**Looking through crystals of space group F-43m for a given volume per atom**

Among 14 crystals of space group F-43m, we want the one that reaches a volume per atom of 12.01 Å³, within 0.50 Å³. We compute the volume per atom with PBE in VASP, one crystal after another.

Here is the mean atomic mass for all the candidates, known before we begin:

| candidate | mean atomic mass (u) |
|---|---|
| AlCuWMo | 93 |
| TaAlCo4 | 74 |
| AuPdPtSn | 154 |
| NiCuAgSn | 87 |
| VFeNiGe | 60 |
| TiCoNiMo | 65 |
| SrEuZrHfO6 | 61 |
| NaLiSiH6 | 7 |
| LuNi4Sn | 88 |
| Ta4AlTe4Se4 | 121 |
| NaLaHfPbO6 | 64 |
| Ho4CdCo | 139 |
| Tb4CdNi | 134 |
| NiCu2Sn | 76 |

If we look at earlier results for crystals of space group F-43m, a higher mean atomic mass mostly comes with a larger volume per atom. We choose the next candidate with that in mind. We try Tb4CdNi first and find 25.87 Å³. The result is above the target, so we go for a lower mean atomic mass. With NaLiSiH6, at 7 u, we get 9.76 Å³. Too low. We move to a higher mean atomic mass and take VFeNiGe, whose mean atomic mass is 60 u. It gives 12.17 Å³. This crystal fits 12.01 Å³, and the search ends here after three runs.